Calculations (PBEsol, GPAW 26.7.0) are used to find at which biaxial strain in the (010) plane the band gap of Na2SiO3 (Cmc2_1) equals 3.98 eV, to within 0.01 eV. Runs are possible only at the following settings: -2.4, -1.2, 0, +1.2 and +2.4 %.

The first run is made at -2.4 %. Result: 4.03 eV.
The first run was made at an end of the available range and gave a value that was too high, so only settings on one side remain. 0 % was run next and gave 3.93 eV.
The last two runs, joined by a straight line, put the target near -1.2 %. At -1.2 %, the nearest available setting, 3.98 eV is obtained.
This meets the target of 3.98 eV within the tolerance. No further runs were made.